Finding the biaxial strain in the (001) plane at which TiTaNbCo9 (P4mm) has the desired volume per atom

Runs with PW91 in SIESTA were used to locate the biaxial strain in the (001) plane at which the volume per atom of TiTaNbCo9 (P4mm) equals 11.863 Å³ to within 0.020 Å³. Only -2, -1, 0, +1 and +2 % are available as settings for the runs.

The first run, at 0 %, gives 11.738 Å³.

So far the value is too low. The next setting follows from the fact that stretching a crystal usually gives it more volume, which points to +1 %. Its result is 11.850 Å³.

This is within tolerance: 11.850 Å³ at +1 %, against a target of 11.863 Å³, reached in two runs.